### Tuning the minimum direct gap of Zn3HgS4 (Cm) through the thickness of a film with (010) faces

To find the thickness of a film with (010) faces at which Zn3HgS4 (Cm) attains a minimum direct gap of 2.0 eV, within 0.1 eV, we performed a series of PBEsol+D3(BJ) calculations with SIESTA 5.4.2. The geometries underlying these results were relaxed with PBE in a preceding step. Since runs are possible only at 3.9, 5.9, 7.9 and 9.8 Å, the answer is restricted to these values.

At 7.9 Å, the initial run gives 2.2 eV. The result lies above the target. Because one run alone does not indicate the direction of change, we carried out a second calculation at 5.9 Å, which yields 2.4 eV. The previous step took the value further from the target, and the next calculation was therefore made at 9.8 Å, on the other side. It yields 2.0 eV. This value lies within the tolerance, so the search was complete after three runs.